**Finding the pressure that gives MnSnO3 (R-3) the wanted lattice parameter a**

At what pressure does MnSnO3 (R-3) reach a lattice parameter a of 5.332 Å, within 0.003 Å? To find out, I run calculations with PBEsol in VASP 6.6.1. The calculations can be set up at 0, 2.5, 5 and 7.5 GPa, and at no other settings.

The first run, at 0 GPa, gives 5.360 Å.

So far the result is too high. It is known that pressure usually shortens the lattice parameters. That points to 2.5 GPa as the next setting, and it gives 5.341 Å.

The value changed the right way but not enough, so I go on to 5 GPa, which gives 5.324 Å.

The target of 5.332 Å sits between the results for 2.5 GPa and 5 GPa, two neighbouring settings, and neither result is close enough. So the search stops here without a match. The closest run is 5 GPa, which gives 5.324 Å. A straight line between the two results would cross the target at about 3.8 GPa.